We looked for a crystal among 14 films with (10-10) faces whose surface energy is 2.980 J/m², with a tolerance of 0.100 J/m². Each candidate was calculated in turn with LDA in VASP.

For each candidate, the mean nearest-neighbour distance is known from previous calculations:

```
candidate        crystal structure    film  mean nearest-neighbour distance (Å)
PtIr(10-10)                   R-3m   4.7 Å                                 2.52
Pd3Ir(10-10)                 P-3m1   7.0 Å                                 2.63
Mg2ZnO3(10-10)               P-3m1   7.7 Å                                 1.94
CoAgSb2(10-10)               P-3m1  13.9 Å                                 2.55
Ag2F(10-10)              CdI2 type  10.0 Å                                 2.32
Zr2HfN3(10-10)               P-3m1  11.0 Å                                 2.15
Mg2Sn(10-10)                 P-62m  19.4 Å                                 3.05
CuSn(10-10)              NiAs type  10.6 Å                                 2.54
MgSn2Br6(10-10)              P-31m  18.2 Å                                 2.69
CrSb(10-10)              NiAs type  13.5 Å                                 2.64
YSc2N3(10-10)                P-3m1   8.4 Å                                 2.08
LiAuSn2(10-10)               P-3m1  11.2 Å                                 2.64
SiO2(10-10)                    R32   4.6 Å                                 1.60
InSb(10-10)               wurtzite  11.8 Å                                 2.77
```

Earlier results for films with (10-10) faces show that those with a larger mean nearest-neighbour distance mostly have a lower surface energy. We used this to guide which candidate to try.

First we calculated LiAuSn2(10-10): 0.787 J/m².

The result is too low. Mg2ZnO3(10-10), with a mean nearest-neighbour distance of 1.94 Å, is a candidate with a smaller mean nearest-neighbour distance, and it gives 2.969 J/m².

That is close enough, so this is the one.